# Finding the pressure that gives Ca2ZrSnO6 (Fm-3m) a chosen density

For Ca2ZrSnO6 (Fm-3m), we search for the pressure that gives a density of 5.30 g/cm³, within 0.02 g/cm³, using PBEsol as implemented in Quantum ESPRESSO. We compute this quantity only at 0, 5, 10, 15 and 20 GPa.

Starting at 0 GPa, we obtain a value of 4.80 g/cm³.

The value so far is too low. Since pressure raises the density, the next run uses 5 GPa, which gives 4.94 g/cm³.

Drawing a straight line through the two latest results places the target at about 17.9 GPa. At the nearest setting, 20 GPa, we find 5.29 g/cm³.

This run satisfies the tolerance and completes the search.